At what pressure is the band gap of HfSi2GeO8 (Pmmm) equal to 2.45 eV, within 0.01 eV? r2SCAN calculations in VASP 6.6.1 give the answer. Runs are possible only at the following settings: 0, 5, 10 and 20 GPa.

First run: 0 GPa, result 2.34 eV. Starting at the extreme setting left a value that is too low. Every remaining setting lies on one side. The next run uses 10 GPa and gives 2.45 eV. This meets the target of 2.45 eV within the tolerance, and the search ends after two runs.